Sought: one of 11 crystals of space group Cm with an effective electron mass of 0.93 mₑ, within 0.04 mₑ. Candidates are calculated one at a time with PBEsol in CP2K. The table gives the band gap of every candidate from earlier calculations.

```json
[
  {"candidate": "Al2InSbAs2", "band gap (eV)": 0.57},
  {"candidate": "LaLu3Y2O9", "band gap (eV)": 3.58},
  {"candidate": "AlGa2BN4", "band gap (eV)": 2.74},
  {"candidate": "ZrHf2TiO8", "band gap (eV)": 2.91},
  {"candidate": "Al2Ga2InAs5", "band gap (eV)": 0.53},
  {"candidate": "ScAlGa2O6", "band gap (eV)": 2.96},
  {"candidate": "AlGaIn2S5O", "band gap (eV)": 0.63},
  {"candidate": "Si9Ge2Sn", "band gap (eV)": 0.38},
  {"candidate": "Ca4I5Br3", "band gap (eV)": 3.34},
  {"candidate": "CsPTeH2O3", "band gap (eV)": 2.51},
  {"candidate": "Nb2B2SO7", "band gap (eV)": 1.03}
]
```

Within crystals of space group Cm, earlier results show band gap and effective electron mass mostly rising together, a larger band gap with a larger effective electron mass. This guides the search. The search starts with AlGaIn2S5O, which gives 0.18 mₑ. The value falls short of the target, so the next candidate has a larger band gap. AlGa2BN4, at 2.74 eV, gives 0.31 mₑ. The result lies below the target, so LaLu3Y2O9 is tried next, as its band gap is larger (3.58 eV). It gives 0.95 mₑ. This meets the target within the tolerance, so the search ends here with this crystal.